For InSb (rock salt), we look for the biaxial strain in the (001) plane at which the volume per atom equals 29.001 Å³ within 0.030 Å³. Each run uses SevenNet-l3i5 in SevenNet 0.13.0. Our calculations admit no settings other than 0, +0.5, +1 and +1.5 %.

A first calculation at +0.5 % returns 29.187 Å³. So far the value is too high. Given that stretching a crystal usually gives it more volume, the search turns to 0 %, where the calculation yields 28.983 Å³.

Here the result reaches the target of 29.001 Å³ within the tolerance, and the search ends. An interpolation between the runs puts the exact value of 29.001 Å³ near +0.044 %.